Matching a wanted density within crystals of space group Ama2

The goal is a crystal with a density of 7.51 g/cm³. A deviation of up to 0.20 g/cm³ is accepted. There are 13 crystals of space group Ama2 to choose from. We calculate them one by one with PET-OMat-S in UPET 0.3.1. The table below gives the known mean atomic mass of each candidate.

```
candidate,mean atomic mass (u)
AgGaS2,60
MnZnW,101
Cu2ZnSnSe4,78
CaCO3,20
NbV2Ga,66
SiSn,73
BaMgTe2O7,48
Nb2VSn,89
GaInAg2Te4,114
Cu2AgSn,88
In2CdS4,67
Fe2NiSn,72
MgGePb2N4,71
```

Earlier work on crystals of space group Ama2 shows a trend. A higher mean atomic mass mostly comes with a higher density. The next candidate is chosen with this in mind. The search begins with NbV2Ga, which gives a density of 7.28 g/cm³. This lies below the target. We therefore try MgGePb2N4, whose mean atomic mass is higher, at 71 u. Its result is 7.44 g/cm³. With 7.44 g/cm³, MgGePb2N4 meets the target. The search ends after two runs.